The goal is the thickness of a hydrogen-capped film with (110) faces at which SnC (zinc blende) has a minimum direct gap of 1.81 eV, to within 0.05 eV. Each run uses MS2 in GPAW. r2SCAN was used for the relaxation that preceded these calculations. Only 5.4, 7.2, 9 and 10.8 Å are open to calculation.

A first calculation at 10.8 Å gives 1.66 eV. The value from the first run is too low. That run used an extreme setting, so every remaining setting lies on one side. We try 7.2 Å next and get 2.20 eV. The results at 7.2 Å and 10.8 Å bracket the target. Next is 9 Å, which lies between them. It gives 1.84 eV. Close enough to the target of 1.81 eV. The search ends after three runs.